At which strain along [001] under uniaxial stress does the volume per atom of NbCrN2 (Pmm2) reach 9.276 Å³, within 0.010 Å³? This section answers the question with PBEsol calculations in GPAW. Calculations are available only at -1.2, 0, +1.2 and +2.4 %.

The first run, at +2.4 %, gives 9.408 Å³. So far the value is too high. It is known that stretching a crystal usually gives it more volume. The next run accordingly used +1.2 % and obtained 9.339 Å³.

A linear estimate from the last two runs places the target near +0.1 %. The closest setting that can be used is 0 %, and it yields 9.271 Å³. This satisfies the tolerance around the target 9.276 Å³, and the search concludes after three runs.

The table that follows gives each run from the preceding description in chronological order.

```
strain (%),volume per atom (Å³)
2.4,9.408
1.2,9.339
0,9.271
```